Calculations in LAMMPS with Stillinger-Weber are used here. They should find the share of Te replaced by Se at which ZnCdTe2 (P-4m2) reaches a volume per atom of 29.4 Å³, within 0.3 Å³. The choice of settings is fixed. Calculations can be done at 0, 25, 50, 75 and 100 %, and at no other values.

We start at 100 %. The result is 25.1 Å³. The first run used the setting at one end of the range. Its result was too low. Only settings on one side remain, so 50 % comes next. It gives 28.0 Å³. By a straight line through the last two points, the target lies at about 26 %. The run at 25 %, the nearest setting, gives 29.5 Å³. Close enough. The target of 29.4 Å³ is reached, and the search ends after three runs.